Target: band gap of ZrSeS (single layer) equal to 0.81 eV within 0.02 eV, varying biaxial strain in its plane. Method PBEsol, code FLEUR. Only 0, +1, +2 and +3 % can be run, and nothing in between.

A first run at 0 % yields 0.56 eV. Result of the first run is too low, and it was taken at the outermost setting. The search therefore continues on the only side left, with +1 %, giving 0.69 eV.

Fitting a line through the last two results puts the target near +1.9 %. I ran the nearest setting, +2 %: 0.81 eV. This meets the target within the tolerance. Total: three runs.